Among 11 films with (10-10) faces, we looked for a crystal with an ionisation energy of 4.7 eV, within 0.1 eV. Each candidate was calculated separately with LDA in VASP 6.6.1. The geometries came from an earlier relaxation with PBEsol. The band gap of each candidate was already known from earlier calculations and is listed below.

| candidate | crystal structure | film | band gap (eV) |
|---|---|---|---|
| AlN(10-10) | wurtzite | 16.2 Å | 2.770 |
| InN(10-10) | wurtzite | 9.2 Å | 0.328 |
| Ge(10-10) | P6_3/mmc | 10.4 Å, H-capped | 0.613 |
| Na3Bi(10-10) | P6_3/mmc | 4.7 Å | 0.199 |
| Zn2SeS(10-10) | P6_3mc | 16.8 Å | 1.419 |
| HgSe(10-10) | P3_121 | 13.5 Å | 0.841 |
| Al5GaN6(10-10) | P31m | 9.4 Å | 2.820 |
| ScAuO2(10-10) | P6_3/mmc | 13.9 Å | 1.865 |
| PbSnS2(10-10) | R-3m | 5.9 Å | 0.439 |
| BP(10-10) | wurtzite | 5.5 Å | 0.857 |
| Sc2Al3GaN6(10-10) | – | 9 Å, Sc at the surface | 2.095 |

Earlier results for films with (10-10) faces showed that those with a larger band gap mostly had a higher ionisation energy, and this guided the choice of candidates. The calculation for the first candidate, Zn2SeS(10-10), gave 5.7 eV. Because the last result was too high, PbSnS2(10-10), with a smaller band gap of 0.439 eV, was calculated next and gave 4.7 eV. That result matched 4.7 eV within the tolerance, so the search stopped after two runs.